Picking a crystal from crystals of space group Cmmm by its formation energy

Using PBE in Quantum ESPRESSO 7.5, we calculate the formation energy of 12 crystals of space group Cmmm one by one until a value of -0.808 eV/atom, within 0.100 eV/atom, turns up. We start from the mean nearest-neighbour distance of each candidate, known from earlier calculations:

```
candidate   mean nearest-neighbour distance (Å)
BaTi3Pb2O9                                 2.15
TaIrO4                                     2.02
CoCu2Ag                                    2.63
Ir3WO8                                     1.98
NiAgF4                                     1.98
ReW2O9                                     1.90
Fe14CoNi                                   2.46
W2MoO9                                     1.91
Ta8N5                                      2.18
TaV3O8                                     1.95
VMoSi2                                     2.48
BaCa2Ti3O9                                 2.11
```

Earlier results for crystals of space group Cmmm show that those with a larger mean nearest-neighbour distance mostly have a higher formation energy. We use this to guide the choice.

1. We start with BaCa2Ti3O9. Its formation energy comes out as -3.082 eV/atom.
2. That's too low, so next is a crystal with a larger mean nearest-neighbour distance: CoCu2Ag, at 2.63 Å. It gives 0.270 eV/atom.
3. The linear estimate from the last two results points to a mean nearest-neighbour distance near 2.46 Å. The nearest remaining crystal is Fe14CoNi (2.46 Å), which gives -0.018 eV/atom.
4. The last value is too high. A smaller mean nearest-neighbour distance points to Ta8N5, at 2.18 Å, which gives -0.857 eV/atom.

This crystal meets the target, and the search ends after four runs.